Calculations with PBEsol in the unnamed plane-wave code are used to determine the biaxial strain in the (001) plane at which the density of HfTa2Nb2N5 (I4mm) equals 12.07 g/cm³, within 0.02 g/cm³. Calculations can be carried out at the following settings only: -0.75, 0, +0.75 and +1.5 %.

First, the calculation is carried out at 0 %. The result is 12.34 g/cm³. The next setting is fixed by the observation that stretching a crystal usually lowers its density. As the present value is too high, the run is made at +0.75 %. It gives 12.20 g/cm³. If the last two points are joined by a straight line, the target is met at roughly +1.45 %. At +1.5 %, the nearest setting that can be used, the result is 12.07 g/cm³. The required value, 12.07 g/cm³, is reproduced within the tolerance, and the search is concluded.